## Looking for the biaxial strain in the (0001) plane that gives InAgAu4 (R3) the wanted volume per atom

At which biaxial strain in the (0001) plane does the volume per atom of InAgAu4 (R3) come to 17.812 Å³, give or take 0.020 Å³? We answer this with PBEsol runs in GPAW. The available settings are limited to -1, 0, +1 and +2 %, and the answer must be sought among these.

First run at 0 %: 17.646 Å³.

+1 % is the next setting to try, since the current value is too low and stretching a crystal usually gives it more volume. It comes out at 17.799 Å³. This falls within the tolerance of the target, and the search ends after two runs.